Searching among crystals of space group R3m that contain nitrogen for a given band gap

Among 14 crystals of space group R3m that contain nitrogen, we seek one whose band gap is 0.60 eV, to within 0.10 eV. Each candidate is calculated in turn with PBE, using FLEUR. The structures on which these results rest had been relaxed with PBEsol beforehand. The table below gives the mean atomic mass of every candidate, which is known beforehand.

```
candidate   mean atomic mass (u)
ScAlN2                        25
TiCrCN                        31
HfNbCN                        74
TaWCN                         98
Y2Sc2GaN5                     41
Y2Sc2InN5                     45
Y2Sc2AlN5                     36
TaVCN                         64
GaAlN2                        31
YSc3InN5                      41
ZrHfCN                        74
Sc2AlIn2N5                    42
TiTaCN                        64
YSc2InN4                      44
```

For crystals of space group R3m that contain nitrogen, earlier results indicate that the band gap is mostly smaller where the mean atomic mass is higher. The choice of candidate is guided accordingly.

The search starts at TaWCN, whose calculated band gap is 0.00 eV. As the result is too low, we proceed to HfNbCN, whose mean atomic mass of 74 u is lower. The calculation gives 0.00 eV. The result falls short of the target. We therefore turn to TaVCN, whose mean atomic mass is lower at 64 u, and obtain 0.00 eV. Too low a value calls for a lower mean atomic mass. The next candidate is Y2Sc2InN5, at 45 u, and it yields 0.60 eV. This meets the requirement, and the search is complete after four runs.